Target density: candidates from crystals of space group F222 that contain silicon

Which of these 8 crystals of space group F222 that contain silicon comes to a density of 5.215 g/cm³ within 0.070 g/cm³? Candidates are taken one at a time, with HSE06 calculations in the unnamed plane-wave code. For guidance, the known mean atomic mass of each candidate:

```
candidate   mean atomic mass (u)
TiNbSi4                    42.19
TiMoSi4                    42.69
TiWSi2Ge2                  72.19
TiVSi2Ge2                  50.04
TiNbSi2Ge2                 57.03
TiWSi4                     57.34
TiTaSi4                    56.86
ZrTiSi2Ge2                 56.75
```

The choice is steered by earlier results for crystals of space group F222 that contain silicon, in which mean atomic mass and density mostly rise together, a higher mean atomic mass going with a higher density.

The first candidate is TiTaSi4, and its density comes out as 6.680 g/cm³. As the result is above the target, the next candidate should have a lower mean atomic mass. TiMoSi4, at 42.69 u, comes out at 5.233 g/cm³. That is the one. Two runs in all.